We looked for a Debye temperature of 222.05 K, within 10.00 K, among 10 crystals that contain chlorine. One candidate at a time was calculated with PET-MAD-S 1.6 in UPET 0.3.1.

The following table lists the mean atomic mass, which is known for every candidate.

\begin{tabular}{lrr}
\hline
candidate & structure & mean atomic mass (u) \\
\hline
Cs2SnBr3Cl3 & R-3m & 81 \\
SrLi4Se2Cl2 & P4/mmm & 38 \\
K2ClF & P4/mmm & 33 \\
Rb2ClF & P4/mmm & 56 \\
Li2ClF & P4/mmm & 17 \\
ScV2N2Cl & P-6m2 & 35 \\
Na2ClF & P4/mmm & 25 \\
Cs2NaLaCl6 & Fm-3m & 64 \\
Na2LiSc3N3Cl3 & Cm & 28 \\
Cs2GeSnCl6 & P4/mmm & 67 \\
\hline
\end{tabular}

In earlier results for crystals that contain chlorine, crystals whose mean atomic mass is higher mostly have a lower Debye temperature. We rely on this trend when selecting candidates.

For the first candidate, Rb2ClF, the Debye temperature came out as 211.62 K. With the result below the target, we turned to SrLi4Se2Cl2, whose mean atomic mass of 38 u is lower. It yielded 228.87 K. It is therefore the crystal that was looked for. The search required two runs.